For GeSn3O8 (I-42m), the pressure is varied until the band gap comes to 1.37 eV, within 0.04 eV. The calculations use PBEsol in GPAW. Runs are possible at 0, 5, 10 and 15 GPa only.

Starting at 0 GPa gives 1.01 eV. Because the first run sat at the edge of the range and its value was too low, the search can only move in one direction. 10 GPa is next and yields 1.46 eV. The target is bracketed by 0 GPa and 10 GPa. Running at 5 GPa, in between, gives 1.24 eV. No setting meets the tolerance. 5 GPa and 10 GPa are neighbours and bracket the target of 1.37 eV, but neither result is close enough. The closest is 10 GPa, with 1.46 eV. Linear interpolation between the two reaches 1.37 eV at about 8.0 GPa.